This page tracks a search: what share of Mo replaced by Ta brings the shear modulus of Mo (bcc) to 115.6 GPa, to within 3.0 GPa? The calculations use PBEsol in VASP 6.6.1. Only 0, 25, 50, 75 and 100 % are available as settings for the runs.

Our first run uses 0 % and returns 126.5 GPa. Our first run sits at an extreme setting, and its value comes out too high. Only settings on one side remain, so we try 50 % next, which gives 88.2 GPa. Fitting a straight line to the last two runs puts the target near 14 %. We take 25 %, the closest setting, which yields 115.5 GPa. The result falls within the tolerance, and we stop after three runs.